Finding the biaxial strain in the (001) plane at which RbNaH2O2 (Pm) reaches a target mean nearest-neighbour distance

To find the biaxial strain in the (001) plane that brings the mean nearest-neighbour distance of RbNaH2O2 (Pm) to 1.503 Å (tolerance 0.001 Å), we ran a series of SevenNet-0 calculations in SevenNet. Within this study, runs can be made at 0, +1, +2 and +3 % and at no other setting.

Starting from +3 %, we obtain 1.500 Å. +2 % was tried next, because the first run, made at the end of the range of settings, gave a value that was too low and left candidates on one side only. It gave 1.503 Å. The result agrees with the target of 1.503 Å within the tolerance, so the search stopped here.